# Search among crystals of four elements for a target longitudinal speed of sound

Target: a longitudinal speed of sound of 7.38 km/s, within 0.10 km/s. Candidates: 11 crystals of four elements. Each is calculated with MACE-MPA-0 in MACE, one at a time. Known values of the mean atomic mass for all candidates:

| candidate | mean atomic mass (u) |
|---|---|
| TiTaNbC3 (I4mm) | 59.63 |
| ZrHfCuP (P2_1/m) | 91.06 |
| CoNi2Cu3Sn2 (Pm) | 75.55 |
| Al3Ga4InO12 (R3) | 33.33 |
| RbLiTa2O6 (Pmm2) | 55.03 |
| GaIn5As5N (Cm) | 86.04 |
| Sr2NbSnO6 (P4/m) | 48.29 |
| K2TaNbO6 (Fm-3m) | 44.80 |
| K2Ca2SbAs (P4mm) | 59.17 |
| In4SbAsP2 (R3m) | 89.74 |
| MgZnCu2O4 (Pm) | 35.10 |

For crystals of four elements, a higher mean atomic mass mostly goes with a lower longitudinal speed of sound. The choice of candidate follows this. We start with In4SbAsP2, which gives 4.00 km/s. Too low. Next is K2TaNbO6, whose mean atomic mass is lower at 44.80 u. The result is 7.42 km/s. This crystal is the one that was looked for.